**Density of Co2PdPtO4 (C2/m) as a function of biaxial strain in the (100) plane**

The question considered here is at which biaxial strain in the (100) plane the density of Co2PdPtO4 (C2/m) reaches 9.547 g/cm³, to within 0.040 g/cm³. It is answered by calculations with PBEsol in CP2K. It should be understood that results can be obtained solely at -3, -1.5, 0, +1.5 and +3 %.

A first calculation at -1.5 % yields 10.098 g/cm³. At this stage the result is too high. It is known that stretching a crystal usually lowers its density, and the search therefore moves to +1.5 %, where the value is 9.666 g/cm³. According to a straight line through the last two points, the target lies at about +2.3 %. Of the available settings, +3 % is nearest. It yields 9.460 g/cm³. For the neighbouring settings +1.5 % and +3 %, the results lie on either side of the target of 9.547 g/cm³. Neither is close enough to it. A linear estimate puts the target at about +2.4 %, and the closest of the available settings is +3 %, which gives 9.460 g/cm³.

A complete list of the runs, arranged in the order in which they were made, is given below.

```
strain (%)  density (g/cm³)
-1.5                 10.098
1.5                   9.666
3                     9.460
```